Using PBEsol in the unnamed plane-wave code, the Young's modulus is calculated for one candidate after another, in order to find which of 12 crystals that contain gallium reaches 120.17 GPa within 9.00 GPa.

The values of volume per atom from earlier calculations are collected in the following table.

| candidate | structure | volume per atom (Å³) |
|---|---|---|
| AlGa2Ag3S6 | P31m | 18.20 |
| Ga2InBi2P | P3m1 | 29.47 |
| AlGa5As5P | P3m1 | 22.24 |
| Sc3AlGa2N6 | C2/m | 10.28 |
| Y3Sc4GaN8 | Pmmm | 12.22 |
| GaMo2C | R3m | 12.92 |
| GaInS3 | R-3 | 19.90 |
| GaRh5P | P4/mmm | 13.74 |
| GaAlP2 | P3m1 | 20.30 |
| AlGa2In3N6 | Cm | 13.22 |
| Al5GaAs3P3 | Cm | 21.57 |
| Ga4SbAsP2 | I-4 | 22.61 |

The choice is guided by earlier results for crystals that contain gallium: where the volume per atom is larger, the Young's modulus mostly takes a smaller value. For GaMo2C, the first candidate, the calculation gives 304.79 GPa. To lower the result, the search moves to a larger volume per atom: Ga4SbAsP2, with 22.61 Å³, gives 109.29 GPa. A straight line through the last two results puts the target at a volume per atom of about 22.07 Å³. Of the crystals left, AlGa5As5P comes nearest, with 22.24 Å³. It gives 108.17 GPa. The rule of thumb fails for AlGa5As5P, whose result moved away from the target. The volume per atom is thus not decisive on its own, and further candidates are calculated. As the value falls short of the target, the next candidate should have a smaller volume per atom. This is Al5GaAs3P3, at 21.57 Å³, which gives 109.75 GPa. Since the value is too low, a candidate with a smaller volume per atom is chosen, namely GaAlP2 (20.30 Å³). The calculation gives 120.70 GPa. This crystal therefore satisfies the condition, and the search ends after five runs.